Locating a required minimum optical phonon frequency among crystals that contain boron

The question is which of 10 crystals that contain boron reaches a minimum optical phonon frequency of 47.49 cm⁻¹ to within 10.00 cm⁻¹. Candidates are calculated one after another with r2SCAN in VASP.

For each candidate, the bulk modulus is already available from previous calculations, as follows.

| candidate | bulk modulus (GPa) |
|---|---|
| GaB2PN2 (P3m1) | 212.88 |
| MgB2 (P6/mmm) | 154.80 |
| AlB3N4 (Amm2) | 314.04 |
| AlB3Sb4 (Amm2) | 82.96 |
| TiB2 (P6/mmm) | 261.55 |
| AlBN2 (P3m1) | 261.13 |
| AlB3P4 (Amm2) | 134.35 |
| GaBAs2 (P-4m2) | 99.54 |
| AlB3As4 (Amm2) | 112.38 |
| HfB2 (P6/mmm) | 261.89 |

Earlier results for crystals that contain boron show that those with a higher bulk modulus mostly have a higher minimum optical phonon frequency. This guides the choice of candidates. The calculation of TiB2, as first candidate, yields 518.71 cm⁻¹. This is too high, so a crystal with a lower bulk modulus is taken next: AlB3Sb4, with 82.96 GPa. It gives 47.96 cm⁻¹. The result matches the target of 47.49 cm⁻¹, so this crystal is the one looked for, found after two runs.